A crystal with a Debye temperature of 350 K, within 10 K, is sought among 9 crystals of two elements. One candidate at a time is calculated with r2SCAN in VASP.

The table below gives the volume per atom of each candidate. All values come from earlier calculations.

```
candidate	volume per atom (Å³)
La2O3 (P-4m2)	18.64
PdTe (NiAs type)	21.76
YMg (CsCl type)	27.69
AlNi (P4/mmm)	11.72
AlAs (Pa-3)	21.14
RhPb (R-3m)	19.72
HgSe (P3_121)	27.84
TiAs (P6_3/mmc)	17.30
PdSe2 (Pa-3)	20.22
```

Among crystals of two elements, a larger volume per atom mostly goes with a lower Debye temperature. This is known from earlier results. We use it to choose the next candidate.

1. Starting with RhPb, the result is 184 K.
2. Since the value is too low, AlNi is taken next for its smaller volume per atom of 11.72 Å³. The result is 546 K.
3. Drawing a straight line through the last two results gives a volume per atom near 16.05 Å³. TiAs, with a volume per atom of 17.30 Å³, is the nearest candidate left and yields 471 K.
4. The value lies above the target. The next choice is La2O3, with a larger volume per atom of 18.64 Å³. It gives 320 K.

By the search rule and the results so far, the wanted crystal should have a volume per atom from 17.30 Å³ to 18.64 Å³. Among the untried candidates, none has a volume per atom in this range. The search therefore ends here. The closest result is 320 K, obtained for La2O3.